The question considered here is at which strain along [0001] under uniaxial stress the maximum zone-centre phonon frequency without LO shift of SiC (wurtzite) reaches 848 cm⁻¹, to within 5 cm⁻¹. It is answered by calculations with non-SCC DFTB in DFTB+. The available settings are restricted to -1.5, -1, -0.5 and 0 %, and no intermediate values can be computed.

The search begins at 0 %, where the value obtained is 785 cm⁻¹. A value that is too low at the extreme setting used first confines the search to one side. Accordingly, the next run is made at -0.5 % and gives 810 cm⁻¹.

Since the last result approached the target without reaching it, the setting is moved further on, to -1 %, yielding 836 cm⁻¹. Proceeding further in the same direction, the next run is made at -1.5 %. It gives 861 cm⁻¹. The target of 848 cm⁻¹ lies between the results for the neighbouring settings -1.5 % and -1 %, but neither result is within the tolerance. The closer of the two is -1 %, with 836 cm⁻¹. A straight line between the two results reaches the target at about -1.24 %.